The question is at which biaxial strain in the (001) plane the minimum direct gap of ZnCdTe2 (P-4m2) reaches 0.719 eV, within 0.006 eV. I answered it with LDA calculations in VASP. We can run the calculations at 0, +1.2, +2.4 and +3.6 % and at no other setting.

A first calculation at 0 % returns 0.844 eV. The first result, taken at the outermost setting, exceeded the target. The search can only move one way from there, so +2.4 % followed, giving 0.802 eV. The last step went the right way but not far enough, so the next run is at +3.6 %, further along. It gives 0.719 eV. That is within the tolerance, so the search stops here.